Biaxial strain in the (11-20) plane as a route to a target mean nearest-neighbour distance in ZrN (NiAs type)

At what biaxial strain in the (11-20) plane does the mean nearest-neighbour distance of ZrN (NiAs type) reach 2.2836 Å within 0.0020 Å? Runs with PET-MAD-S 1.6 in UPET settle this. Calculations are available only at -1.5, -1, -0.5 and 0 %, so the answer must be chosen from these settings.

The search begins at 0 % with a value of 2.2938 Å. Because stretching a crystal usually moves its atoms apart, a value that is too high calls for a move to -1 %. That setting gives 2.2708 Å. From a linear estimate based on the last two runs, the target should lie near -0.44 %. The run at -0.5 %, the nearest available setting, gives 2.2822 Å. This meets the target of 2.2836 Å within the tolerance, and no further runs are needed.